## Going through crystals of the CsCl type to hit a chosen degree of spin polarisation near the Fermi level

We're looking among 11 crystals of the CsCl type for one with a degree of spin polarisation near the Fermi level of 53.80 %, to within 3.00 %. We work through them one by one, using PBEsol in FLEUR MaX-R8.1. The structures themselves were relaxed beforehand with LDA.

We start from the mean atomic mass of each candidate, which is already known:

```json
[
  {"candidate": "FePt", "mean atomic mass (u)": 125.46},
  {"candidate": "GdSc", "mean atomic mass (u)": 101.10},
  {"candidate": "FeNi", "mean atomic mass (u)": 57.27},
  {"candidate": "FeCo", "mean atomic mass (u)": 57.39},
  {"candidate": "FePd", "mean atomic mass (u)": 81.13},
  {"candidate": "ErCd", "mean atomic mass (u)": 139.83},
  {"candidate": "TmZn", "mean atomic mass (u)": 117.16},
  {"candidate": "MnFe", "mean atomic mass (u)": 55.39},
  {"candidate": "GdZn", "mean atomic mass (u)": 111.31},
  {"candidate": "TmHg", "mean atomic mass (u)": 184.76},
  {"candidate": "TmCd", "mean atomic mass (u)": 140.67}
]
```

Earlier results for crystals of the CsCl type show that those with a higher mean atomic mass mostly have a higher degree of spin polarisation near the Fermi level. We can use that to guide the choice.

Starting with FePt, the result is 80.92 %. Too high. Next is FePd, whose mean atomic mass is lower at 81.13 u, and it gives 84.23 %. So FePd took us further from the target, even though mean atomic mass said otherwise. Mean atomic mass is only a rough guide, and the search continues. Since the result is above the target, we pick MnFe with its lower mean atomic mass of 55.39 u. That gives 54.29 %. That matches the target of 53.80 % within the tolerance, so this crystal is the one we wanted.